Here 8 crystals with the rock-salt structure are screened for a minimum direct gap of 9.9 eV, within 0.2 eV. The minimum direct gap of each candidate is computed separately with PBEsol in FLEUR. Before these calculations, all structures were relaxed with LDA.

Each candidate's mean atomic mass is already available. The values are given below.

| candidate | mean atomic mass (u) |
|---|---|
| AgI | 117.39 |
| KF | 29.05 |
| AgCl | 71.66 |
| LiF | 12.97 |
| SrSe | 83.30 |
| NaF | 20.99 |
| AgBr | 93.89 |
| CaO | 28.04 |

For crystals with the rock-salt structure, earlier results link mean atomic mass and minimum direct gap. Those with a higher mean atomic mass mostly have a smaller minimum direct gap. This relation guides the choice.

The search starts with KF, which gives 6.6 eV.

Since the result is too low, LiF is chosen next for its lower mean atomic mass of 12.97 u. It yields 9.8 eV.

The result meets the target of 9.9 eV within the tolerance. This crystal is the one sought, and the search ends after two runs.